Among 8 crystals that contain iodine, we look for one with a bulk modulus of 22.2 GPa, within 1.0 GPa. We calculate candidates one by one with PET-OMAD-S in UPET. The next table collects the mean nearest-neighbour distance for each candidate, as found in earlier calculations.

| candidate | structure | mean nearest-neighbour distance (Å) |
|---|---|---|
| Tl3I2Br | P4/mmm | 3.4965 |
| NaI | rock salt | 3.2047 |
| CsSnICl2 | P4/mmm | 3.0493 |
| Sr2PI | R-3m | 3.1123 |
| AgI | rock salt | 2.9931 |
| CsI | rock salt | 3.8156 |
| Cu4I3Cl | P-43m | 2.4272 |
| BaSrPI | R3m | 3.1660 |

The choice follows a trend seen in earlier results for crystals that contain iodine. Those with a larger mean nearest-neighbour distance mostly have a lower bulk modulus. The first candidate is Cu4I3Cl. It gives 50.1 GPa. That is too high, so we turn to a crystal with a larger mean nearest-neighbour distance: NaI, with 3.2047 Å. It gives 15.4 GPa. We fit a straight line to the last two results and read off a mean nearest-neighbour distance of about 3.0523 Å. Next is CsSnICl2, whose mean nearest-neighbour distance of 3.0493 Å is closest. It gives 22.0 GPa. So this is the crystal we want. The search takes three runs in total.